At what share of Ti replaced by Hf does the band gap of TiSiO4 (P2) come to 4.27 eV? A result within 0.04 eV is accepted, and each run is made with PBE in GPAW with local orbitals. All structures used here had been relaxed beforehand, with PBEsol. Calculations can be carried out at the following settings only: 0, 33.3, 66.7 and 100 %.

The first run, at 33.3 %, gives 4.04 eV.
As the result lies too low and one run gives no direction, a second calculation is carried out at 100 %. It yields 4.79 eV.
A straight-line estimate from the last two runs gives approximately 54 %. The nearest possible setting, 66.7 %, is taken, and a value of 4.24 eV results.
Since this lies within the tolerance, no further run is needed.